Progress on screening films with (11-20) faces by ionisation energy

Which of these 9 films with (11-20) faces has an ionisation energy of 5.20 eV, within 0.05 eV? We calculate the ionisation energy one candidate at a time with PBEsol+D3(BJ) in GPAW 26.7.0. Before these calculations, we relaxed all structures with PBEsol.

From previous calculations we know the band gap for every candidate. Here they are:

| candidate | crystal structure | film | band gap (eV) |
|---|---|---|---|
| Ga4Sb2AsN(11-20) | – | 8 Å, N at the surface | 0.323 |
| Ga2AsN(11-20) | P3m1 | 7.1 Å | 0.634 |
| AlAs(11-20) | wurtzite | 10.0 Å | 1.526 |
| MgZn3O4(11-20) | P3m1 | 6.5 Å | 1.776 |
| In20As3P15N2(11-20) | – | 10 Å, N at the surface | 0.823 |
| Ga2AsP(11-20) | P3m1 | 5.9 Å | 0.882 |
| Ga4Sb2AsP(11-20) | – | 8 Å, P at the surface | 0.845 |
| LiBr(11-20) | – | 8 Å, Br at the surface | 5.044 |
| Zn2Hg2TeS3(11-20) | – | 8 Å, Te at the surface | 1.473 |

Earlier results for films with (11-20) faces show that those with a larger band gap mostly have a higher ionisation energy. We use this to guide the choice.

Starting with Ga4Sb2AsP(11-20), we get an ionisation energy of 4.75 eV.

The value is too low, so we went for MgZn3O4(11-20), which has a larger band gap of 1.776 eV. It gives 6.00 eV.

Drawing a straight line through the two latest results, the target should sit at a band gap of roughly 1.180 eV. Among those left, Zn2Hg2TeS3(11-20) is nearest at 1.473 eV. Its result is 5.45 eV.

To bring the value down to the target, we chose a crystal with a smaller band gap, namely Ga2AsP(11-20) at 0.882 eV. The result is 5.42 eV.

We are stopping the search at this point. Based on what we have computed and on the rule we followed, the wanted band gap lies somewhere between 0.845 eV and 0.882 eV. None of the candidates still untried sits in that interval. For the record, Ga2AsP(11-20)'s value of 5.42 eV was the closest we got.